## How strain along [001] under uniaxial stress controls the transverse strain of WSi2 (I4/mmm)

Goal of this search: a transverse strain of 0.33 % for WSi2 (I4/mmm), with a tolerance of 0.04 %. The setting varied is strain along [001] under uniaxial stress. Calculations use PBEsol in VASP. We may pick from -2, -1, +1 and +2 %. No other setting can be run.

At +1 %, the first run gives -0.18 %. Here the result is too low. It is known that a crystal that is stretched in one direction usually shrinks across it. Following this, we try -2 %. It yields 0.36 %. Close enough. The target of 0.33 % is reached, and the search ends after two runs. Between the runs, an interpolation puts exactly 0.33 % at about -1.83 %.